Goal: a band gap of 4.776 eV, within 0.200 eV, among 17 crystals that contain lithium. Method: WC in Quantum ESPRESSO 7.5, applied to one candidate after another.

The candidates and their known mean atomic mass:

```
candidate     structure  mean atomic mass (u)
LiTaO3             Cmcm                    47
Li2Se      antifluorite                    31
NaLiO            P4/nmm                    15
KLiCdTe2          I-4m2                    83
LiCl          rock salt                    21
LiZnAgS2          I-4m2                    49
Li2O       antifluorite                    10
LiMgPtSn          F-43m                    86
LiTaO3              R3c                    47
LiCdP      half-Heusler                    50
LiBr          rock salt                    43
KLiZnS2           I-4m2                    35
NaLiZnS2          I-4m2                    32
NaLiBi2O6           R32                    54
LiTaTe2        P6_3/mmc                   111
LiZnP      half-Heusler                    34
LiZr          CsCl type                    49
```

Earlier results for crystals that contain lithium show a trend. Those with a higher mean atomic mass mostly have a smaller band gap. We use this to guide the choice.

We calculate LiZnP first. Its band gap is 1.145 eV.

The last result is too low. So the next candidate has a lower mean atomic mass: Li2O, at 10 u. It gives 4.897 eV.

This is the crystal we were looking for. Its result matches the target, 4.776 eV.